### A screen of crystals of space group I-4m2 for a target formation energy

Our target is a formation energy of -2.8791 eV/atom, within 0.1000 eV/atom, among 9 crystals of space group I-4m2. Candidates are calculated one at a time with PBEsol in GPAW. Each candidate's volume per atom is already available from earlier calculations, and we list these values here.

```
candidate  volume per atom (Å³)
ZrTiO4                    12.72
SrScSi4                   19.66
CaCoAgAs2                 18.19
MgGaCd                    22.76
LaCoCuSi2                 16.21
Ga3As2P                   22.19
In2CuPS2                  22.29
HfSiO4                    11.39
CaCoNiP2                  13.78
```

For crystals of space group I-4m2, earlier results indicate that the formation energy is mostly higher where the volume per atom is larger. We rely on this when choosing candidates.

1. We begin with CaCoAgAs2, whose formation energy comes out at -0.3369 eV/atom.
2. This is too high, so we turn to a crystal with a smaller volume per atom: HfSiO4, whose volume per atom is 11.39 Å³. It gives -2.9422 eV/atom.

That result lies within the tolerance, which makes this crystal the one sought. The search took two runs in total.